The question is which of 10 crystals of space group Pmmm that contain palladium has a net spin moment per atom of 1.519 μB, within 0.050 μB. The net spin moment per atom is calculated with PBE in GPAW, one candidate at a time. The table below lists the density of states near the Fermi level of each candidate, as known from earlier calculations.

```
candidate,DOS within 0.2 eV of the Fermi level (states/eV per atom)
Fe2Co3Pd3,0.86
Ni2PdPt,1.51
FeNiPdPt,0.84
MnFePd2,0.81
MnCoNiPd,1.10
MnFePdPt,1.04
Co2NiPd,1.20
Fe2PdPt,0.68
MnPdPtRu,1.11
MnCoPd2,0.82
```

Among crystals of space group Pmmm that contain palladium, a higher density of states near the Fermi level mostly goes with a smaller net spin moment per atom, at least in earlier results. That is a useful guide here.

For MnPdPtRu, the first candidate, the calculation gives 0.710 μB.

To bring the value up, MnFePd2 is next, as its density of states near the Fermi level is lower (0.81 states/eV per atom). The result is 1.904 μB.

Drawing a straight line through the last two points, the target sits near a density of states near the Fermi level of 0.91 states/eV per atom. The closest remaining candidate is Fe2Co3Pd3 at 0.86 states/eV per atom, which gives 1.513 μB.

It falls within the tolerance, so the crystal has been found.